The question is: what biaxial strain in the (001) plane brings the band gap of Ga2In6Se5S3 (Pm) to 0.912 eV, to within 0.020 eV? The calculations use PBEsol+D3(BJ) in GPAW. The crystal structures were relaxed beforehand with a different method, PBE+D3(BJ). For this question, the set of allowed settings is fixed: -2.4, -1.6, -0.8 and 0 %.

The first setting tried is 0 %, which gives 0.468 eV.

The result of the first run, made at the edge of the range of settings, was below the target. This leaves settings on one side only. Of these, -1.6 % is run next, with the result 0.770 eV.

A straight line through the last two runs reaches the target at about -2.35 %. The nearest available setting is -2.4 %, and it gives 0.923 eV.

This is within the tolerance, so the search ends.